For SiGeO4 (Cmmm), we search for the strain along [100] under uniaxial stress that gives a maximum zone-centre phonon frequency without LO shift of 859 cm⁻¹, with a tolerance of 2 cm⁻¹. The calculations use PBEsol in VASP. The settings we are able to run are -1.6, -0.8, 0, +0.8 and +1.6 %, and no others.

The first setting is 0 %, which gives 872 cm⁻¹.

That is too high. One run does not tell us which way to go, so we make a second run at +0.8 %, which gives 864 cm⁻¹.

The linear estimate from the last two runs is about +1.30 %. At +1.6 %, the nearest available setting, we get 858 cm⁻¹.

This value is close enough to the target, and we stop after three runs.

Below is the full list of runs, kept in the order in which they were made.

```
strain (%)  max. phonon at Γ, no LO shift (cm⁻¹)
0                                            872
0.8                                          864
1.6                                          858
```